## Picking one of the films that contain lead by its ionisation energy

Which of these 12 films that contain lead has an ionisation energy of 6.68 eV, within 0.09 eV? To find out, I calculate the ionisation energy for one candidate at a time with PBE in Quantum ESPRESSO. Here is the mean nearest-neighbour distance of each candidate, as known from earlier calculations:

| candidate | crystal structure | film | mean nearest-neighbour distance (Å) |
|---|---|---|---|
| PbF2(010) | Pnma | 7.8 Å | 2.3594 |
| BaSn2PbO6(100) | I-42m | 5.8 Å | 2.1169 |
| HfPbS3(010) | Pnma | 5.7 Å | 2.4728 |
| Ca2PbF6(10-10) | P-3m1 | 13.9 Å | 2.3266 |
| Cs2PbCl6(110) | Fm-3m | 15.3 Å | 2.8258 |
| GeSn2Pb3(11-20) | P3m1 | 7.1 Å | 2.9103 |
| HfAl2PbO6(11-20) | P-3m1 | 5.2 Å | 1.9068 |
| SnPb4SeS4(100) | I4mm | 4.3 Å | 2.7419 |
| PbS(001) | rock salt | 9.0 Å | 2.9023 |
| PbSe(110) | rock salt | 8.8 Å | 2.8796 |
| Si5PbC6(10-10) | P31m | 14.4 Å | 1.8863 |
| PbTe(001) | rock salt | 13.1 Å | 3.0862 |

In earlier results for films that contain lead, the ones with a larger mean nearest-neighbour distance were mostly the ones whose ionisation energy was lower, and that guided the order of the search. The first candidate was PbTe(001), with an ionisation energy of 4.66 eV. That is too low, so the next candidate has a smaller mean nearest-neighbour distance: PbF2(010), with 2.3594 Å. It gave 6.73 eV. That matches the target of 6.68 eV within the tolerance, so this is the crystal I was looking for. It took two runs to find it.